This section looks for the share of Nb replaced by W at which the volume per atom of Nb (bcc) is 16.1 Å³, within 0.1 Å³. All runs use PBEsol in VASP. Calculations can be carried out only at the following settings: 0, 25, 50, 75 and 100 %.

A first run at 0 % yields 17.5 Å³. With the first run at the end of the available range and its result too high, all remaining candidates lie on one side. 25 % is tried next and gives 16.9 Å³.

Drawing a straight line through the last two results points to about 58 %. At 50 %, the nearest setting available, the result is 16.5 Å³. From a linear estimate through the last two runs, the target lies near 75 %. The run at 75 %, the closest available, gives 16.1 Å³. This meets the target of 16.1 Å³ within the tolerance, and no further runs are needed after four runs.